# Searching crystals of space group Cmmm that contain germanium for a target density

Goal of this workflow: among 9 crystals of space group Cmmm that contain germanium, find one whose density is within 0.20 g/cm³ of 4.17 g/cm³. The candidates are calculated one at a time in the unnamed code at the PBE level. Each candidate's mean atomic mass is available from the outset and is listed below.

```
candidate  mean atomic mass (u)
Ge2F3                        40
TaRuGe3                     100
WMoGe4                       95
Zr2Ge                        85
SiGe6                        66
Ca5GeN2                      38
SiGe4                        64
SiGe2C2                      39
Ge2N                         53
```

Previous results for crystals of space group Cmmm that contain germanium show density mostly increasing with mean atomic mass, so the candidates are chosen with that in mind.

For SiGe2C2, the first candidate, we get 3.57 g/cm³. Below target. Going to a higher mean atomic mass, we calculate Ge2N (53 u) and get 4.80 g/cm³. A linear estimate from the last two results points to a mean atomic mass of roughly 46 u. We take Ge2F3, at 40 u the nearest one left, and obtain 4.35 g/cm³. The result lies within the tolerance, which makes this crystal the answer.